Finding the strain along [001] under uniaxial stress that gives TiCo2 (cubic Laves) a chosen volume per atom

We want the strain along [001] under uniaxial stress that brings the volume per atom of TiCo2 (cubic Laves) to 12.22 Å³. A deviation of up to 0.01 Å³ is accepted. The runs use SevenNet-0, in SevenNet 0.13.0. The available settings are -3, -1.5, 0, +1.5 and +3 %. No others can be run.

A first calculation at 0 % gives 12.26 Å³.

The result so far is too high. Physics gives a guide here: stretching a crystal usually gives it more volume. Following it, we choose −3 % and obtain 12.18 Å³.

On a straight line through the last two results, the target lies at about −1.5 %. At −1.5 %, the nearest available setting, we get 12.22 Å³.

That lies within the tolerance. The search is complete after three runs.

The table below lists every run described above, in the order in which they were made.

| strain (%) | volume per atom (Å³) |
|---|---|
| 0 | 12.26 |
| −3 | 12.18 |
| −1.5 | 12.22 |